I ask at which strain along [100] under uniaxial stress the volume per atom of Sr2ZrRuO6 (I4/m) reaches 13.592 Å³, within 0.009 Å³, and answer this with SevenNet-0 calculations in SevenNet. The settings available to me were 0, +1.2, +2.4 and +3.6 %, and I have no results in between.

At 0 %, the first calculation yields 13.464 Å³.

At this point my result was too low. It is known that stretching a crystal usually gives it more volume, so the next setting I chose was +2.4 %, and it yielded 13.586 Å³.

This is close enough to 13.592 Å³ to meet the tolerance, and I stopped there.